The in-plane stress of Co3RuSi4 (R3) is to be brought to −8.076 GPa (tolerance 0.800 GPa) by varying the biaxial strain in the (0001) plane. Each run uses PBEsol in the unnamed code. The calculations can be done at -2, -1, +1 and +2 % and at no other settings.

At +2 % the first run gives 7.347 GPa. Value too high at this point. Because more stretching needs more tensile stress, the correction points toward +1 %. Run at +1 %: 3.840 GPa. A linear estimate gives about −2.4 %. Run at −2 %, nearest possible: −8.598 GPa. That meets the target −8.076 GPa within tolerance. Search stopped after three runs.